## Maximum zone-centre phonon frequency without LO shift screening of crystals that contain indium

Goal: pick, from 14 crystals that contain indium, a crystal with a maximum zone-centre phonon frequency without LO shift of 146.08 cm⁻¹ within 8.00 cm⁻¹. The maximum zone-centre phonon frequency without LO shift comes from PBEsol runs in GPAW, one candidate at a time.

Earlier calculations supply the mean nearest-neighbour distance for every candidate. The table collects these values.

```
candidate      structure  mean nearest-neighbour distance (Å)
InAuSb2             P3m1                                2.693
InBAsP               R3m                                2.141
GaInSb2              R3m                                2.690
InCuPt      half-Heusler                                2.564
GaInSe2           Pmn2_1                                2.560
Ga2InSbAs2          P3m1                                2.537
GaIn3Se4           I-42m                                2.674
RbIn3Se2          P6/mmm                                3.125
InC            rock salt                                2.378
Na2InPb            F-43m                                3.257
AlIn3SbAs3          P3m1                                2.615
AlGaInAs3           Imm2                                2.495
SrIn3         Cu3Au type                                3.363
InSb         zinc blende                                2.813
```

The choice draws on earlier results for crystals that contain indium: where the mean nearest-neighbour distance is larger, the maximum zone-centre phonon frequency without LO shift is mostly lower.

The search begins with Ga2InSbAs2. Its maximum zone-centre phonon frequency without LO shift comes out at 251.52 cm⁻¹. Too high. The next choice is InSb, with a larger mean nearest-neighbour distance of 2.813 Å, and it returns 173.84 cm⁻¹. That is too high, so the next candidate has a larger mean nearest-neighbour distance: RbIn3Se2, at 3.125 Å. It gives 146.30 cm⁻¹. That value meets the target, which identifies this crystal and ends the search.